# Screening of crystals that contain indium for a target effective electron mass

Among 10 crystals that contain indium, the aim was to find one with an effective electron mass of 0.17 mₑ, within 0.01 mₑ. Each candidate was calculated separately with MS2 in VASP. Before these calculations, all structures had been relaxed with r2SCAN.

The table below lists the minimum direct gap of each candidate, taken from earlier calculations.

```
candidate          minimum direct gap (eV)
In2BiSe4 (P4/nnc)                      1.9
AlGa2In2P5 (R3m)                       1.3
InNO4 (P3_121)                         2.6
In2O3 (R-3c)                           1.4
InSbO4 (P3_121)                        2.1
YScInN3 (C2/m)                         1.3
InPO4 (P3_121)                         3.6
La2AlInO6 (R-3)                        4.7
Ti2InAgO6 (I-42m)                      1.6
InAsO4 (P3_121)                        2.9
```

Since earlier results for crystals that contain indium mostly paired a larger minimum direct gap with a larger effective electron mass, this was used to decide which candidate to try.

1. The search began with InPO4. Its effective electron mass came out as 0.48 mₑ.
2. To bring the value down, a candidate with a smaller minimum direct gap was needed. The choice was In2O3, at 1.4 eV, and its result was 0.16 mₑ.

Since this was close enough to 0.17 mₑ, this crystal was the one looked for and the search ended after two runs.